It is asked at which biaxial strain in the (0001) plane the in-plane stress of NiSb (NiAs type) reaches 2.760 GPa, within 0.300 GPa. The question is answered by calculations with PBE in VASP 6.6.1. The settings open to calculation are restricted to -1.5, -0.75, +0.75 and +1.5 %.

At -0.75 %, the first run yields -1.514 GPa. Because the current result is too low and more stretching needs more tensile stress, the search proceeds to +0.75 %. The value found there is 1.372 GPa.

A straight line through the last two runs reaches the target at about +1.47 %. The nearest available setting is +1.5 %, which gives 2.659 GPa. Since this falls within the tolerance, the search is complete, three runs having been made.